### Searching among crystals that contain barium for a chosen maximum zone-centre phonon frequency without LO shift

This study searches among 12 crystals that contain barium for one with a maximum zone-centre phonon frequency without LO shift of 594 cm⁻¹, to within 20 cm⁻¹, calculating candidates one by one with PBE in VASP. For each candidate, the volume per atom has been computed before. The following table lists these values.

| candidate | structure | volume per atom (Å³) |
|---|---|---|
| Ba2LaSbO6 | R-3 | 16.483 |
| Ba2TiTaO6 | Fm-3m | 13.558 |
| BaSrAl8 | Cmmm | 23.100 |
| Ba2CaTeO6 | I4/m | 15.300 |
| BaNaAgSnSe4 | C2 | 29.932 |
| BaCu2O2 | I4_1/amd | 16.982 |
| Ba2SrTi3O9 | Pmm2 | 13.101 |
| BaInF3 | cubic perovskite | 21.931 |
| BaCdF4 | P4/mmm | 16.838 |
| Ba2MnMoO6 | Fm-3m | 13.998 |
| Ba2ZrHfO6 | Fm-3m | 15.015 |
| BaCaZr2O6 | Imm2 | 14.287 |

The search is guided by a trend seen in earlier results for crystals that contain barium, where a larger volume per atom mostly comes with a lower maximum zone-centre phonon frequency without LO shift.

1. The first candidate is Ba2ZrHfO6, and its maximum zone-centre phonon frequency without LO shift comes out as 780 cm⁻¹.
2. Since the last result is too high, BaCu2O2 is chosen next for its larger volume per atom of 16.982 Å³. The calculation gives 582 cm⁻¹.

Its result matches the target of 594 cm⁻¹ within the tolerance, so the search stops after two runs with this crystal.